Finding the share of Se replaced by S that gives K2Se (antifluorite) the right transverse speed of sound

Calculations with r2SCAN in VASP are used to track down the share of Se replaced by S at which the transverse speed of sound of K2Se (antifluorite) comes to 2.10 km/s, allowing a margin of 0.02 km/s. Runs are available at 0, 25, 50, 75 and 100 % and at no other settings.

The first run, at 0 %, gives 1.94 km/s. The search began at the edge of the range, where the result turned out too low. That narrowed the options to settings on one side only, and the following run, with 50 %, gives 2.11 km/s. With that, the target of 2.10 km/s is met within the tolerance, and two runs turned out to be enough. Judging by interpolation between the runs, exactly 2.10 km/s lies at around 47.1 %.